Here we search for the strain along [0001] under uniaxial stress at which the mean nearest-neighbour distance of NaNbSeS (P-6m2) equals 2.5747 Å to within 0.0005 Å, using LDA in GPAW 26.7.0. The workflow supports runs at -2.25, -1.5, -0.75 and 0 % and at no other settings.

To begin with, we calculate at 0 % and get 2.5854 Å. So far the result is too high. We know that stretching a crystal usually moves its atoms apart, and that points the search toward -1.5 %. The run with -1.5 % gave 2.5782 Å. From a straight line through the two latest points, the target should lie near -2.23 %. At -2.25 %, the nearest available setting, we get 2.5747 Å. This meets the target of 2.5747 Å within the tolerance, so no further runs are needed.